Calculations with PBEsol in the unnamed code determine at which biaxial strain in the (11-20) plane the volume per atom of In2O3 (R-3c) comes to 12.64 Å³ within 0.02 Å³. The available settings are limited to -1.5, -0.75, 0, +0.75 and +1.5 %.

The search begins at 0 %, which gives 12.75 Å³. So far the result is too high. From physics, stretching a crystal usually gives it more volume. This points to -1.5 %, and the run gives 12.54 Å³. From a straight line through the two most recent runs, the target lies at roughly -0.79 %. At -0.75 %, the closest available setting, we find 12.65 Å³. This lies within the tolerance of the target, and the search ends here.